# Selecting among crystals that contain tin by effective electron mass

Which of 9 crystals that contain tin has an effective electron mass of 0.13 mₑ, within 0.01 mₑ? We answer this by calculating the effective electron mass of one candidate after another with PBEsol in the unnamed code. For each candidate, the band gap from earlier calculations is given below.

| candidate | structure | band gap (eV) |
|---|---|---|
| Si3Sn3N8 | Cc | 1.420 |
| SnSiO4 | F-43m | 2.962 |
| Ba2ZrSnO6 | P4/mmm | 3.364 |
| SrSnO3 | Pnma | 2.015 |
| ZrSnPb2O6 | Pmm2 | 2.676 |
| BaSnO3 | cubic perovskite | 0.856 |
| Ge3Sn3N8 | Imm2 | 0.494 |
| Li2SnF6 | P321 | 5.397 |
| SnO2 | rutile | 0.919 |

The choice of candidates follows a trend from earlier results for crystals that contain tin: a larger band gap mostly comes with a larger effective electron mass.

As the first candidate, SnO2 has an effective electron mass of 0.18 mₑ. Being above the target, the result calls for a smaller band gap. The next candidate, Ge3Sn3N8 at 0.494 eV, gives 0.13 mₑ. It is the crystal that was looked for, and the search ends here.